For TaCrAlC (P-3m1), I searched for the pressure that sets its change in volume per atom to -4.335 %, within 0.300 %, using r2SCAN in VASP. Only the following settings could be computed: 5, 10, 15 and 20 GPa.

I began with 15 GPa, which gives -6.188 %. Since the value is too low and one run cannot show the direction, I added a run at 5 GPa. It gives -2.299 %. The linear estimate from the last two runs is about 10.2 GPa. The nearest setting I can use is 10 GPa, which gives -4.332 %. Since this is within the tolerance, there was no need for another run.

I have gathered all of these runs in the table that follows, listed in the order I ran them.

```json
[
  {"pressure (GPa)": 15, "change in volume (%)": -6.188},
  {"pressure (GPa)": 5, "change in volume (%)": -2.299},
  {"pressure (GPa)": 10, "change in volume (%)": -4.332}
]
```